Finding the biaxial strain in the (0001) plane that gives Mn5Si3 (P6_3/mcm) its target mean nearest-neighbour distance

This part of the work searches over biaxial strain in the (0001) plane for Mn5Si3 (P6_3/mcm) until its mean nearest-neighbour distance matches 2.33 Å to within 0.01 Å, using PBE calculations in SIESTA. Runs are only possible at -3, -1.5, 0, +1.5 and +3 %.

First up is the run at 0 %, which gives 2.31 Å. Our current value is too low, and stretching a crystal usually moves its atoms apart. That tells us which side to search, so the next setting was +1.5 %, giving 2.33 Å. With that inside the tolerance, we can stop. The search used two runs altogether.